Search among crystals of space group R3 for a target band gap

To identify which of 11 crystals of space group R3 reaches a band gap of 1.86 eV, within 0.10 eV, the candidates are calculated in turn with r2SCAN+D3(BJ) in VASP 6.6.1. Structures relaxed previously with PBE were used for these calculations. Known values of the mean atomic mass are given for all candidates in the following table.

```
candidate  mean atomic mass (u)
GaInSn2O6                  51.8
AlGa3O6                    33.2
MgCdGe2O6                  37.8
Cd2SiSnO6                  46.8
ZnCdGe2O6                  41.9
GaCuSn2O6                  46.7
GaIn3O6                    51.0
AlGaIn2O6                  42.2
CdCuGe2O6                  41.7
Mg2SiGeO6                  24.5
MgCdSn2O6                  47.0
```

Earlier results for crystals of space group R3 show that a higher mean atomic mass mostly goes with a smaller band gap. This is used to guide the choice.

As the first candidate, GaInSn2O6 is calculated, and its band gap comes out as 1.06 eV. This is too low, so a crystal with a lower mean atomic mass is taken next: MgCdSn2O6, with 47.0 u. It gives 2.18 eV. This is too high, so a crystal with a higher mean atomic mass is taken next: GaIn3O6, with 51.0 u. It gives 1.79 eV. The target is met by this crystal, so no further candidates are examined.